## A target minimum direct gap in crystals that contain selenium

Out of 10 crystals that contain selenium, we want the one with a minimum direct gap of 0.6 eV, give or take 0.1 eV. Each candidate gets its own LAK run in VASP. Before these runs, the structures had already been relaxed, using r2SCAN.

First, the mean atomic mass. We already have it for all of them:

| candidate | mean atomic mass (u) |
|---|---|
| Zn7SeS6 (Imm2) | 52.07 |
| Mg3SiSe (P3m1) | 35.99 |
| KTcSe4 (I4_1/a) | 75.33 |
| ZnHgSeS (P3m1) | 94.25 |
| Ge2Se3S (C2) | 69.04 |
| SnSe2O6 (Pa-3) | 41.41 |
| Li3AgSe2 (R-3m) | 47.77 |
| ZrSe2 (P2_1/c) | 83.06 |
| Be4CdSe2S3 (R3m) | 40.26 |
| ZnSn2Pb3Se6 (P4mm) | 116.52 |

Earlier results on crystals that contain selenium tell us something. Mean atomic masses and minimum direct gaps mostly move in opposite directions there. A higher mean atomic mass points to a smaller minimum direct gap. That guides the search.

We start with Ge2Se3S. Its minimum direct gap comes out at 2.6 eV. The value is too high, so we move to a higher mean atomic mass. We take ZnSn2Pb3Se6 (116.52 u) and get 0.6 eV. That is close enough to 0.6 eV. We are done after two runs.